The aim was to find the strain along [110] under uniaxial stress at which the volume per atom of Ba2HfTiO6 (P4/mmm) reached 13.50 Å³, within 0.01 Å³. This was answered with PBEsol calculations in VASP. The set of settings was fixed in advance at -1, -0.5, 0, +0.5 and +1 %, so runs could be made at these values only.

The run at 0 % came first and gave 13.43 Å³. Because stretching a crystal usually gives it more volume and the value so far was too low, the setting +0.5 % was tried next. It gave 13.46 Å³.

A linear estimate from the last two runs put the target at about +1.17 %. The run was made at +1 %, the nearest available, and gave 13.50 Å³. This was within the tolerance, and the search ended after three runs.